This entry records a search among 9 films that contain cobalt for a work function of 4.82 eV, within 0.04 eV. I run LDA in GPAW for one candidate at a time. From earlier calculations I already have the mean nearest-neighbour distance for every candidate, listed below.

| candidate | crystal structure | film | mean nearest-neighbour distance (Å) |
|---|---|---|---|
| Al3CoAu(11-20) | P3m1 | 4.1 Å | 2.430 |
| Al3Co(111) | Cu3Au type | 10.8 Å | 2.533 |
| Co2SiGe(001) | P2_1 | 13.4 Å | 2.274 |
| Co2C(001) | Pnnm | 5.7 Å | 1.821 |
| CoB(001) | Pnma | 3.9 Å | 1.845 |
| CoSi2(111) | fluorite | 9.2 Å | 2.277 |
| ScCoTeSe(11-20) | P3m1 | 3.7 Å | 2.415 |
| ScCoSi(010) | Pnma | 5.9 Å | 2.359 |
| Al5Co2(001) | C2/m | 11.9 Å | 2.398 |

Earlier results for films that contain cobalt show that those with a larger mean nearest-neighbour distance mostly have a smaller work function. I use this to guide the choice. Starting with Al5Co2(001), I obtain a work function of 4.08 eV. The result is too low. Next is Co2C(001), whose mean nearest-neighbour distance is smaller at 1.821 Å, and it gives 5.48 eV. To bring the value down I go to a larger mean nearest-neighbour distance: Co2SiGe(001) at 2.274 Å gives 4.81 eV. This is the crystal I was looking for.